The question here is what biaxial strain in the (0001) plane brings the mean nearest-neighbour distance of Ga7As6P (R3m) to 2.4171 Å, to within 0.0020 Å. Calculations with PET-MAD-S 1.6 in UPET 0.3.1 answer it. The runs are limited to the following settings: -3.6, -2.4, -1.2 and 0 %.

Starting at -3.6 % gives 2.3841 Å. The value so far is too low. Since stretching a crystal usually moves its atoms apart, the next run goes to -2.4 %, which gives 2.3998 Å. The last two runs, joined by a straight line, hit the target at roughly -1.1 %. -1.2 % is the nearest setting I can use, and it gives 2.4160 Å. That is within the tolerance, so the search stops here.